There are 13 crystals that contain germanium to choose from. We look for one with a minimum direct gap of 5.090 eV, within 0.030 eV, calculating one candidate at a time with MS2 in GPAW. The structures used here come from an earlier relaxation with r2SCAN.

The mean atomic mass of every candidate is already known. The table lists it.

```json
[
  {"candidate": "Si3Ge5", "structure": "Cm", "mean atomic mass (u)": 56},
  {"candidate": "SiGe", "structure": "wurtzite", "mean atomic mass (u)": 50},
  {"candidate": "ZrSi2GeO8", "structure": "C2", "mean atomic mass (u)": 29},
  {"candidate": "SiGe5", "structure": "I-4m2", "mean atomic mass (u)": 65},
  {"candidate": "SiGe3", "structure": "P6_3mc", "mean atomic mass (u)": 61},
  {"candidate": "KGeI3", "structure": "R3m", "mean atomic mass (u)": 98},
  {"candidate": "CsGeIBr2", "structure": "Amm2", "mean atomic mass (u)": 98},
  {"candidate": "HfGeO4", "structure": "P-4m2", "mean atomic mass (u)": 53},
  {"candidate": "NaGeNO", "structure": "R3m", "mean atomic mass (u)": 31},
  {"candidate": "Si7Ge", "structure": "P-4m2", "mean atomic mass (u)": 34},
  {"candidate": "SiGe", "structure": "R-3m", "mean atomic mass (u)": 50},
  {"candidate": "Ge2PbTe3", "structure": "Immm", "mean atomic mass (u)": 123},
  {"candidate": "SiGe", "structure": "C2/c", "mean atomic mass (u)": 50}
]
```

Among crystals that contain germanium, a higher mean atomic mass has in earlier results mostly gone together with a smaller minimum direct gap. The search draws on this tendency. We begin with Ge2PbTe3, which gives 0.494 eV. The result falls short of the target. We therefore turn to NaGeNO, whose mean atomic mass of 31 u is lower. Its value is 0.846 eV. Too low a result points to a crystal with a lower mean atomic mass. The choice is ZrSi2GeO8, with 29 u. It yields 5.074 eV. The result falls within the tolerance around the target. This crystal is therefore the one looked for, found after three runs.